This search goes through 13 crystals of 5 elements until one reaches a band gap of 4.846 eV within 0.200 eV. Calculations use HSE06@PBE in GPAW 26.7.0, one candidate at a time. Structures come from an earlier relaxation with r2SCAN.

For all candidates, the mean atomic mass is known in advance:

```
candidate     structure  mean atomic mass (u)
Ca2LiMg2B3N6       Fmmm                 18.01
SrZrSnPbO6        F-43m                 60.07
RbZnCO3F          P-6m2                 32.84
CsRbSnI5Cl         Imm2                111.89
BaSrHfSnO6         P2/m                 61.81
Cs2AgBiI4Br2     I4/mmm                125.01
MgCdGePbO6           R3                 51.25
GePbSb2TeSe4         Cm                107.43
NaSrCO3F          P-6m2                 27.09
ZrHfSiGeO8          P-1                 41.54
CsRbLiInCl6         R3m                 55.28
ZnCd3TeSe2S          Cm                 90.03
NaLiTaNbSe6          Cm                 77.76
```

For crystals of 5 elements, earlier results link a higher mean atomic mass to a smaller band gap in most cases. This trend guides which candidate is tried next.

We start with Cs2AgBiI4Br2. Its band gap comes out as 1.594 eV. That is too low, so a crystal with a lower mean atomic mass comes next: SrZrSnPbO6, with a mean atomic mass of 60.07 u. It gives 4.773 eV. This crystal meets the target of 4.846 eV within tolerance, so the search stops.